The task is to find, among 11 crystals of four elements, one with a minimum direct gap of 3.028 eV within 0.100 eV. Candidates are calculated one after another using PBEsol in VASP.

The mean atomic mass needs no calculation, as it is known for all candidates. It is shown in the table below.

| candidate | structure | mean atomic mass (u) |
|---|---|---|
| HgPb2Te2S | P3m1 | 150 |
| Ba3In2O5F2 | I4/mmm | 63 |
| Na2WSnO6 | R-3 | 44 |
| LiTa2AgSe6 | R3 | 95 |
| Ga5SbAs2P2 | Cm | 68 |
| MgZnCd4S6 | P3m1 | 61 |
| CaLa2TiO6 | R-3 | 46 |
| LiHf2AlO6 | Pmm2 | 49 |
| Sr2ZnTeO6 | C2/m | 46 |
| La2MgSiO6 | R-3 | 43 |
| Cs3TaNb2O9 | Cmmm | 61 |

Earlier results for crystals of four elements show that those with a higher mean atomic mass mostly have a smaller minimum direct gap, and we use this to guide the choice.

The first candidate is La2MgSiO6, whose minimum direct gap comes out at 4.177 eV.

The value lies above the target, and the next choice is therefore Ga5SbAs2P2, with a higher mean atomic mass of 68 u. Its result is 0.492 eV.

A linear estimate from the last two results suggests a mean atomic mass of about 51 u. Among those left, LiHf2AlO6 is nearest, with 49 u. Its result is 2.631 eV.

To bring the value up, we pick a crystal with a lower mean atomic mass: Na2WSnO6, at 44 u. This gives 3.053 eV.

This is the crystal we were looking for, so the search stops here.